## Screening crystals of three elements for a target minimum direct gap

This section searches 8 crystals of three elements for one with a minimum direct gap of 1.378 eV, within 0.040 eV, calculating one candidate at a time with PBEsol in GPAW. With r2SCAN, the crystal structures had been relaxed prior to the calculations reported here. Already available for all candidates is the mean atomic mass, listed here.

```
candidate	structure	mean atomic mass (u)
LiAlTe2	I-42d	72.3
NaBiTe2	Fdd2	121.8
MgZnO2	Cm	30.4
KBiS2	R-3m	78.0
Al2Ga3Sb5	Imm2	87.2
Cd4SeS3	Pmm2	78.1
AlSiP3	Pnma	29.6
Zr3Ge3N8	R-3m	43.1
```

Guiding the choice is a trend seen in earlier results for crystals of three elements: a higher mean atomic mass mostly goes with a smaller minimum direct gap.

1. First comes MgZnO2, whose minimum direct gap comes out as 1.843 eV.
2. This is too high, so a crystal with a higher mean atomic mass comes next: Zr3Ge3N8, whose mean atomic mass is 43.1 u. It gives 1.385 eV.

The target of 1.378 eV is met within the tolerance by this crystal, and no further candidates are needed.